## CsBr (rock salt): biaxial strain in the (001) plane needed for a given minimum direct gap

Target: minimum direct gap of 4.322 eV for CsBr (rock salt), within 0.007 eV. Setting to vary: biaxial strain in the (001) plane. Calculations with PBE in GPAW. The available settings are -4.5, -3, -1.5 and 0 %. Nothing in between can be run.

First run at 0 %: 4.268 eV. The value from the first run was too low. That run was already at an end of the available settings. So the search moves to the one side left. Next is -1.5 %, with 4.319 eV. That is within the tolerance. We stop here.